### Which of the crystals of three elements comes closest to the wanted shear modulus

This page tracks a search through 9 crystals of three elements for a shear modulus of 36.63 GPa within 3.00 GPa, with each candidate calculated separately in SevenNet at the SevenNet-l3i5 level. We start from the volume per atom of each candidate, which earlier calculations provide, as shown in the following table.

| candidate | structure | volume per atom (Å³) |
|---|---|---|
| Ta2V3C5 | P-6m2 | 10.12 |
| Ga5AsP4 | R3m | 21.35 |
| Ga5AsP4 | Cm | 21.33 |
| MgSc2O4 | R3m | 12.50 |
| AlNi4Si | P-6m2 | 11.23 |
| Rb2Pb3Bi | R-3m | 38.19 |
| PtRhIr2 | I4/mmm | 14.77 |
| HfNiSi2 | Pmn2_1 | 14.39 |
| ZrPtSi | Pnma | 16.63 |

The choice is guided by a pattern seen in earlier results for crystals of three elements: a larger volume per atom mostly comes with a lower shear modulus.

1. Starting with MgSc2O4, the shear modulus is 57.45 GPa.
2. Because the result is too high, we choose ZrPtSi next, whose volume per atom of 16.63 Å³ is larger. Its value is 58.91 GPa.
3. The value for ZrPtSi moved against the expected direction, so the volume per atom is not all that counts here. We proceed with the remaining candidates. Because the result is too high, we choose Ga5AsP4 (R3m) next, whose volume per atom of 21.35 Å³ is larger. Its value is 36.92 GPa.

Since the result agrees with the target value, 36.63 GPa, within the tolerance, this is the crystal we wanted.